Tuning the volume per atom of In3Ag2Au3Pd4 (P-3m1) by pressure

Runs with PBEsol in VASP 6.6.1 are used to find the pressure at which In3Ag2Au3Pd4 (P-3m1) reaches a volume per atom of 16.23 Å³. A deviation of up to 0.06 Å³ is accepted. Calculations can be done for 0, 3, 6, 9 and 12 GPa and for no other setting.

We start at 0 GPa. The result is 16.81 Å³. The current value is too high. The next setting follows from physics, because pressure lowers the volume per atom. We choose 3 GPa. It yields 16.48 Å³.

A linear estimate from the last two runs points to about 5.3 GPa. We run at 6 GPa, the closest setting available. The result is 16.20 Å³. This falls within the tolerance of the target value, 16.23 Å³. The search ends after three runs.